One of 12 crystals that contain indium is wanted whose quasiparticle mass enhancement is 1.546 within 0.040. The quasiparticle mass enhancement comes from PBEsol+DMFT runs in w2dynamics, one crystal per run. Geometries come from an earlier relaxation with PBEsol. The DMFT results are for the paramagnetic state at 600 K. The candidates and their maximum lasting d-shell moments, as obtained in earlier calculations:

```
candidate,structure,max. lasting moment of a d shell (μB)
Sc2InCo,P4/mmm,0.448
TiIn3C3,P6_3/mmc,0.277
In4Ni,I4_1/a,0.046
In2Rh,I4/mcm,0.049
InNi3,P6_3/mmc,0.177
Co3InN,Pm-3m,0.508
InNi3N,Pm-3m,0.013
In2Co,I4/mcm,0.231
InNi4Sn2Sb,I4/mmm,0.079
InFePb,Ima2,1.836
In2Ni2SnSb,P-4m2,0.044
Ti3In,Pm-3n,0.254
```

Guide for the choice: in earlier results for crystals that contain indium, the quasiparticle mass enhancement was mostly larger where the maximum lasting d-shell moment was larger.

Starting with InNi4Sn2Sb, the quasiparticle mass enhancement comes out at 1.226.

Too low, so next comes a crystal with a larger maximum lasting d-shell moment: Ti3In, at 0.254 μB. It gives 1.294.

The value falls short of the target, so the next candidate has a larger maximum lasting d-shell moment. Sc2InCo, at 0.448 μB, gives 1.562.

That is the crystal sought. Search complete after three runs.